### Finding the pressure that gives ZnSe (zinc blende) the minimum direct gap I want

The question is at which pressure the minimum direct gap of ZnSe (zinc blende) reaches 2.441 eV, within 0.006 eV, and GLLB-SC calculations in GPAW are used to find it. These calculations start from structures that had already been relaxed with PBEsol. We can run the calculation at 0, 0.5, 1 and 1.5 GPa and at no other setting.

The search begins at 0 GPa, which gives 2.364 eV.
The first run used the setting at the very end of the range, and its result was too low, so the search continued with the settings on the only side left, beginning with 1 GPa. It gave 2.441 eV.
The result is within the tolerance, which ends the search after two runs.